### A target ionisation energy among films that contain yttrium

Calculations with r2SCAN+rVV10 in the unnamed code are used to find which of 11 films that contain yttrium has an ionisation energy of 6.438 eV. Candidates are taken one by one, and a deviation of up to 0.100 eV is accepted.

Known values of the band gap, from earlier calculations, are listed for each candidate below.

```
candidate        crystal structure    film  band gap (eV)
YVO4(101)                   I4_1/a   9.1 Å           3.41
Y2O3(0001)                    R-3c   7.6 Å           3.29
YPO4(110)                 I4_1/amd   4.9 Å           5.03
YSc2In2N5(010)                Imm2   6.9 Å           1.21
Ba2YNbO6(110)                Fm-3m   9.0 Å           2.62
Y2Si2O7(110)                  C2/m  16.1 Å           4.80
YTaO4(110)                    C2/c   4.7 Å           4.95
LaY3O6(11-20)                 P3m1   3.7 Å           3.25
YScInN3(110)                  I4mm   7.0 Å           1.20
LaY4N5(11-20)                 R-3m   3.5 Å           1.01
Y2ZnNiO6(11-20)                R-3  10.9 Å           0.87
```

For films that contain yttrium, earlier results show that the ionisation energy is mostly higher where the band gap is larger. This helps in choosing which candidate to try. First comes Y2O3(0001), with an ionisation energy of 4.340 eV. Since the value is too low, YPO4(110) is chosen next for its larger band gap, 5.03 eV. It gives 7.632 eV. The last two results, on a straight line, point to a band gap of about 4.40 eV. Among those left, Y2Si2O7(110) is closest with 4.80 eV. Its result is 6.561 eV. That is too high, so the next candidate has a smaller band gap: YVO4(101), with 3.41 eV. It gives 6.382 eV. This crystal is the one that was looked for, and the search ends after four runs.